Calculations with G0W0@r2SCAN, run in VASP, are made one candidate at a time to find which of 9 crystals of two elements reaches a minimum direct gap of 5.5 eV, within 0.2 eV. These calculations start from structures that had already been relaxed with r2SCAN+rVV10.

The candidates and their known values of the mean atomic mass are given below.

```
candidate,structure,mean atomic mass (u)
CS2,rutile,25
BN,P6_3/mmc,12
WTe2,P6_3/mmc,146
Te2C,rutile,89
MoO3,Cmcm,36
PbO,P4/nmm,112
WSe2,P6_3/mmc,114
SnSe,Pnma,99
WS2,P6_3/mmc,83
```

Among crystals of two elements, a higher mean atomic mass mostly goes with a smaller minimum direct gap, according to earlier results. The search uses this to choose the next candidate.

For BN, the first candidate, the calculated minimum direct gap is 6.6 eV. Too high. A higher mean atomic mass should help, so MoO3 (36 u) comes next and yields 1.6 eV. A linear estimate from the last two results places the target near a mean atomic mass of 17 u. The closest remaining candidate is CS2 (25 u), which yields 5.5 eV. This meets the target: CS2 gives 5.5 eV.